## Tuning the mean nearest-neighbour distance of FeN (zinc blende) by thickness of a film with (110) faces

Target: a mean nearest-neighbour distance of 1.777 Å ± 0.001 Å for FeN (zinc blende). Parameter varied: thickness of a film with (110) faces. Method: WC, SIESTA. The available settings are limited to 6, 7.5, 9 and 10.5 Å, and each run uses one of these.

First setting: 6 Å. Result: 1.764 Å. Since the result at the extreme setting was already too low, the search continues on the one remaining side with 7.5 Å, which gives 1.777 Å. The value is within the tolerance, which ends the search after two runs.